Adjustment of strain along [010] under uniaxial stress to set the volume per atom of ZrTiSiGe (Pm)

Target: a volume per atom of 17.14 Å³ for ZrTiSiGe (Pm), to within 0.01 Å³. Variable: strain along [010] under uniaxial stress. Calculations: SevenNet-l3i5, SevenNet. Calculations are available only at -1.6, -0.8, 0, +0.8 and +1.6 %.

Starting at +1.6 %, the value obtained is 17.22 Å³.

It is known that stretching a crystal usually gives it more volume. As the value so far is too high, the search continued with 0 %. The result was 17.15 Å³.

This meets the target within the tolerance. No further runs were made.